At which share of Ti replaced by Zr does the lattice parameter c of HfTi3NbN5 (Imm2) come to 15.91 Å, within 0.04 Å? We determine this with MACE-MPA-0 in MACE. The available settings are 0, 33.3, 66.7 and 100 %, and no others.

The search begins at 100 %, where the result is 16.17 Å.

A first result above the target at the outermost setting leaves only one direction open. The search therefore turns to 66.7 % and finds 15.91 Å.

The value falls within the tolerance, and the search concludes here.